Finding the pressure that gives Zn2CdHgS4 (Cm) the wanted lattice parameter a

Here we search for the pressure that gives Zn2CdHgS4 (Cm) a lattice parameter a of 14.62 Å, within 0.01 Å. Each run is a calculation with r2SCAN in VASP 6.6.1. One practical point before we go on: calculations can be done only at 0, 1.5, 3 and 6 GPa.

Our first run is at 0 GPa. It gives 14.90 Å. The current result is too high. We can use what we know, namely that pressure usually shortens the lattice parameters, to pick 3 GPa as the next setting. It gives 14.74 Å.

With a straight line through the two latest results, we expect the target near 5.3 GPa. The nearest setting we have is 6 GPa, and there we get 14.61 Å. This result is within the tolerance, and we are done after three runs.